This memo sets out a search for the pressure giving HfNiSi (half-Heusler) a volume per atom of 16.076 Å³ within 0.080 Å³, using PBE calculations in Quantum ESPRESSO 7.5. Runs are limited to 0, 4, 8 and 16 GPa, and no intermediate settings are available.

The first run, at 8 GPa, gives 15.531 Å³.

The value so far is too low. Since pressure lowers the volume per atom, the next setting is 4 GPa, on the side this indicates. It gives 15.877 Å³.

Drawing a straight line through the two most recent results puts the target near 1.7 GPa. At 0 GPa, the closest available setting, the result is 16.296 Å³.

The bracketing settings 0 GPa and 4 GPa are neighbours, and neither brings the result within tolerance of the target, which is 16.076 Å³. Of the two, 4 GPa is closer, at 15.877 Å³. A linear fit between them meets the target at approximately 2.1 GPa.

All calculations referred to above are set out below in the order performed.

| pressure (GPa) | volume per atom (Å³) |
|---|---|
| 8 | 15.531 |
| 4 | 15.877 |
| 0 | 16.296 |